For BeS (zinc blende), a pressure of -1.84 GPa is targeted, with a tolerance of 0.20 GPa. The uniaxial strain along z is varied, and each setting is calculated with PBE in the unnamed plane-wave code. Each calculation must use one of the settings -3, -2.5, -1.5, -1, -0.5, +0.5, +1, +1.5, +2, +2.5 and +3 %. Settings outside this list are not available.

The first run, at +2.5 %, gives -2.20 GPa. The last result was too low. The correction follows from the fact that stretching a crystal lowers the pressure in it. The next run was made at +1 %. This gave -0.91 GPa.

A linear estimate from the last two results points to about +2.08 %. The run at +2 %, the closest available setting, gives -1.78 GPa. This result lies within the tolerance, so the search ends here.

The table below lists every run described above, in the order in which it was made.

| strain (%) | pressure (GPa) |
|---|---|
| 2.5 | -2.20 |
| 1 | -0.91 |
| 2 | -1.78 |